Choosing among films with (11-20) faces that contain tellurium by their electron affinities

Problem: find a crystal among 9 films with (11-20) faces that contain tellurium with an electron affinity of 3.8 eV, within 0.1 eV. Method: calculate the electron affinity with LDA in VASP, candidate by candidate. The structures used here come from an earlier relaxation with r2SCAN. We begin from earlier calculations, which give the following band gap for the candidates.

```
candidate         crystal structure    film  band gap (eV)
MgZnTe2(11-20)                  R3m   8.8 Å            2.0
MgHgTe2(11-20)                  R3m   4.6 Å            1.9
CdPb4Te4S(11-20)                R3m   8.8 Å            0.9
Pb2TeS(11-20)                  R-3m   4.4 Å            1.4
CdHgTeSe(11-20)                P3m1   4.6 Å            1.7
MgCdTe2(11-20)                 P3m1   4.6 Å            2.5
CdTe(11-20)                wurtzite  11.5 Å            1.3
Zn2TeS(11-20)                   R3m   8.1 Å            1.7
Hg2TeS(11-20)                   R3m   4.4 Å            1.2
```

Among films with (11-20) faces that contain tellurium, a larger band gap mostly goes with a smaller electron affinity, according to earlier results. We use this to choose the next candidate.

The first candidate is MgCdTe2(11-20), with an electron affinity of 3.5 eV.

Too low. A smaller band gap should help, so the next candidate is MgHgTe2(11-20), with a band gap of 1.9 eV. It gives 3.8 eV.

No further crystals need to be checked, since this one is within the tolerance of the target.